For Al3GaO6 (R3), the strain along [0001] under uniaxial stress is to be found at which the volume per atom comes to 8.918 Å³, with a tolerance of 0.008 Å³. The runs are done with PBEsol in Quantum ESPRESSO. Runs may be carried out at 0, +1, +2 and +3 %, and at no other settings.

The first run is made at 0 %, and 8.860 Å³ is obtained.

It is known that stretching a crystal usually gives it more volume. With the current value too low, the search was therefore moved to +2 %, which gave 8.968 Å³.

A straight line through the last two runs reaches the target at about +1.1 %. The nearest available setting, +1 %, gives 8.913 Å³.

The target of 8.918 Å³ is reached within the tolerance. No further settings were tried.